### Search over biaxial strain in the (001) plane for a target band gap of LiHf2BiO6 (C2/m)

The aim is a band gap of 3.454 eV for LiHf2BiO6 (C2/m), within 0.010 eV, and the biaxial strain in the (001) plane needed for it is determined by calculation (SCAN, VASP 6.6.1). The structures used here had been relaxed beforehand with PBE. Only the settings -1.6, -0.8, 0, +0.8 and +1.6 % are available for the runs.

A first run was made at 0 %, giving 3.407 eV. The result is too low. Since one run does not show which way to go, a second run was made at +0.8 %, giving 3.459 eV. The tolerance is met, so the search is ended here.